Density of Sb2Se3 (Pnma) as a function of share of Sb replaced by As

We search for the share of Sb replaced by As that brings the density of Sb2Se3 (Pnma) to 6.04 g/cm³ within 0.03 g/cm³, using PET-OMat-S+D3(BJ) in UPET. The setup permits calculations at 0, 37.5, 62.5, 75 and 100 % and at no other settings.

A first calculation at 62.5 % returns 5.62 g/cm³.
Too low. Since one point does not fix the direction, a second run at 100 % follows and yields 5.43 g/cm³.
The last step goes the wrong way, so the next run moves to the other side, 37.5 %. It gives 5.78 g/cm³.
Progress is in the right direction but insufficient, so we push on to 0 %. This gives 6.04 g/cm³.
That result meets the tolerance, and the search ends after four runs.